Our goal is a bulk modulus of 387.56 GPa for AlN (wurtzite), within 9.00 GPa, and the setting we can change is the share of Al replaced by B. We find it by running PBEsol calculations in Quantum ESPRESSO. It helps to know from the start that runs are possible only at 0, 50, 75 and 100 % and at no setting in between.

We begin at 50 %. This first run gives 261.93 GPa. We are too low so far. A single run does not show which way to go, so a second run at 0 % is needed. It gives 201.93 GPa. The value got worse, which means we went in the wrong direction. We next run at 75 %, on the opposite side, and get 306.99 GPa. That step helped, but the target is still ahead. We continue in the same direction to 100 %, which gives 385.44 GPa. That result lies within the tolerance, and we can stop here. The search took four runs.